## Tuning the strain normal to the plane of Ga2O3 (Pbcn) by biaxial strain in the (001) plane

My aim in this section is to find the biaxial strain in the (001) plane at which Ga2O3 (Pbcn) attains a strain normal to the plane of -1.915 %, to within 0.200 %. The calculations were done with PBEsol, using VASP. Calculations are available only at the following settings: -2.4, -1.2, +1.2 and +2.4 %.

The run at -2.4 %, with which I began, gives 1.932 %. The search has so far produced a value that is too high. As a crystal that is stretched in a plane usually gets thinner across it, the setting to try next is +1.2 %. Its result is -0.917 %.

On a linear estimate from the last two runs, the target lies at about +2.5 %. The next run was therefore at +2.4 %, which is as close as the settings allow, and it gives -1.811 %. With this result inside the tolerance, no further runs are needed. The search took three runs.